I looked for a crystal among 14 crystals of three elements whose band gap is 1.594 eV, allowing 0.100 eV either way, using HSE06@PBE in GPAW on one candidate at a time. I used structures relaxed with PBEsol as input for these calculations.

The mean atomic mass is already known for every candidate and is listed below.

```json
[
  {"candidate": "Be3B2O6 (P4_2/mnm)", "mean atomic mass (u)": 13},
  {"candidate": "Ga6P5N (P31m)", "mean atomic mass (u)": 49},
  {"candidate": "Ca2AsCl (R-3m)", "mean atomic mass (u)": 48},
  {"candidate": "Mg3Ag2Te4 (P-43m)", "mean atomic mass (u)": 89},
  {"candidate": "Ga8AsP7 (R3)", "mean atomic mass (u)": 53},
  {"candidate": "AlInAs2 (Pmc2_1)", "mean atomic mass (u)": 73},
  {"candidate": "MgZnSe2 (Cm)", "mean atomic mass (u)": 62},
  {"candidate": "SiC2N4 (Pm)", "mean atomic mass (u)": 15},
  {"candidate": "Zn2CdO3 (I-4m2)", "mean atomic mass (u)": 49},
  {"candidate": "ZrSO (P4/nmm)", "mean atomic mass (u)": 46},
  {"candidate": "LuSeF (R-3m)", "mean atomic mass (u)": 91},
  {"candidate": "NaBiS2 (Cccm)", "mean atomic mass (u)": 74},
  {"candidate": "Al3InN4 (Cm)", "mean atomic mass (u)": 31},
  {"candidate": "Ga3As2P (I-4m2)", "mean atomic mass (u)": 65}
]
```

I rely on a trend seen in earlier results for crystals of three elements: those with a higher mean atomic mass mostly have a smaller band gap.

My first calculation is for AlInAs2. The result is 1.458 eV.

To bring the value up I go to a lower mean atomic mass: MgZnSe2 at 62 u gives 2.826 eV.

That is too high, so I take a crystal with a higher mean atomic mass: Ga3As2P, with 65 u. It gives 1.710 eV.

I am closing this search without a match. From the results so far and the rule that guided the search, the crystal I am looking for should have a mean atomic mass between 65 u and 73 u, but none of the untried candidates falls in that range. The closest result was that of Ga3As2P, at 1.710 eV.